We look for the biaxial strain in the (0001) plane at which Ta2WMoSe8 (P3m1) has a mean nearest-neighbour distance of 2.546 Å. A deviation of up to 0.002 Å is accepted. Each run is a PBE+D3(BJ) calculation with VASP 6.6.1. Runs can be done at -3, -1.5, 0, +1.5 and +3 % and nowhere else. Any answer has to come from one of these settings.

We start at -1.5 %. The result is 2.554 Å. So far the result is too high. From physics, stretching a crystal usually moves its atoms apart. The next setting is chosen on the side this points to. -3 % gives 2.545 Å. This value is close enough to the target of 2.546 Å. The search took two runs.